Problem: at which biaxial strain in the (100) plane does the volume per atom of AlGaCo2Cu2As2 (Pm) reach 14.11 Å³, within 0.02 Å³? We answer this with PBE calculations in the unnamed code. Calculations are available only at the following settings: -1.2, 0, +1.2 and +2.4 %.

We begin at +2.4 % and obtain 14.37 Å³.

The value so far is too high. Because stretching a crystal usually gives it more volume, the next setting should lie on the side this indicates, so we try 0 %. It gives 14.12 Å³.

So 0 % is the answer, giving 14.12 Å³.